**Matching the volume per atom of CoNi5Ir2Si8 (Pm) to a target value through the biaxial strain in the (001) plane**

The biaxial strain in the (001) plane at which the volume per atom of CoNi5Ir2Si8 (Pm) reaches 12.82 Å³, within 0.03 Å³, is sought by calculations with PBE in VASP 6.6.1. Calculations are available for 0, +1.5, +3 and +4.5 % only.

The search is started at +4.5 %, which gives 13.39 Å³.

The result is too high, and stretching a crystal usually gives it more volume. The next setting is therefore +3 %, for which 13.22 Å³ is obtained.

The target is estimated at about -0.5 % by a straight line through the last two points. A run at 0 %, the nearest available setting, gives 12.83 Å³.

At 0 %, a value of 12.83 Å³ is found, which meets the target. The search required three runs.